Here's a search for the biaxial strain in the (010) plane at which SiSnSe4 (C2) has a minimum direct gap of 0.904 eV (tolerance 0.008 eV). All runs are PBEsol, done in GPAW. We can only run at -4.5, -3, -1.5 and 0 %, which means the closest match among those is the best we can report.

First run: 0 %, giving 0.948 eV.

Since the first run used an extreme setting and its value was too high, the search can only move one way from there. The next run, with −3 %, gave 0.854 eV.

A straight line through the last two runs hits the target at about −1.4 %. The nearest setting available is −1.5 %, which gives 0.909 eV.

Good enough, as it's inside the tolerance, and the search ends there.